Using PBE in GPAW 26.7.0, we search for the biaxial strain in the (0001) plane at which the density of ZnCdO2 (P3m1) comes to 6.09 g/cm³, allowing a deviation of 0.01 g/cm³. The setting must come from the list -1, 0, +1 and +2 %, as these are the only values at which a run is possible.

We begin at 0 % and obtain 6.02 g/cm³.

So far the value is too low. Given that stretching a crystal usually lowers its density, the search turns to -1 %, where the calculation yields 6.09 g/cm³. This lies within the tolerance, and the search ends after two runs.